CoN (zinc blende): the biaxial strain in the (110) plane needed for a target Fermi velocity

Target: a Fermi velocity of 4.71 ×10⁵ m/s, within 0.01 ×10⁵ m/s, for CoN (zinc blende). Setting varied: biaxial strain in the (110) plane. Method: v2-sregTM in VASP. The geometries used here were relaxed with r2SCAN in an earlier step. The accessible settings are limited to -2, -1, 0, +1 and +2 %.

A first calculation at -1 % returns 4.82 ×10⁵ m/s. Above the target, and with one run the way to go is unclear. The run at -2 % gives 4.83 ×10⁵ m/s. Wrong direction. The run at +1 %, on the other side, gives 4.77 ×10⁵ m/s. The step helped but did not reach the target. A run further on, at +2 %, yields 4.71 ×10⁵ m/s. This is within the tolerance, so the search ends.